Which biaxial strain in the (110) plane brings the band gap of Na2O (antifluorite) to 1.84 eV? We accept results within 0.01 eV. Each run is done with Elk at the PBE level. Before these calculations, all structures had been relaxed with PBEsol. Runs are only possible at 0, +0.8, +1.6 and +2.4 %.

The first run, at 0 %, gives 2.02 eV. The opening run used one end of the settings. Its value is above what we want. Only the settings on one side can help now. With +0.8 %, the result is 1.96 eV.

Drawing a straight line through the last two results gives about +2.40 %. The next run is at +2.4 %, the nearest option. The result is 1.84 eV. This matches 1.84 eV within the tolerance. No further runs are needed.